This page follows a search among 16 crystals of two elements for a minimum direct gap of 4.11 eV, within 0.20 eV. Each candidate gets its own MS2 calculation in GPAW. All structures come from a prior relaxation with PBEsol.

Below, each candidate comes with its known mean atomic mass.

```
candidate     structure  mean atomic mass (u)
SiGe              P-3m1                    50
Na3As          P6_3/mmc                    36
Cu2O              Pn-3m                    48
CdTe        zinc blende                   120
MgS              P6_3mc                    28
GeS2              I-42d                    46
SnO2             rutile                    50
HgTe             P3_221                   164
BP          zinc blende                    21
SiO2             P6_222                    20
ZnO            wurtzite                    41
CdS2               Pa-3                    59
Be2C       antifluorite                    10
TiO2           P4_2/nmc                    27
CdSe2              Pa-3                    90
Ge3N4              P31c                    39
```

Earlier results for crystals of two elements show that those with a higher mean atomic mass mostly have a smaller minimum direct gap. We use this to guide the choice.

First comes TiO2, with a result of 2.96 eV. The value falls short, and SiO2 (mean atomic mass 20 u, which is lower) comes next, giving 6.21 eV. This is too high, so we move to a crystal with a higher mean atomic mass: BP, with 21 u. It gives 4.22 eV. This crystal matches the target of 4.11 eV, and the search ends.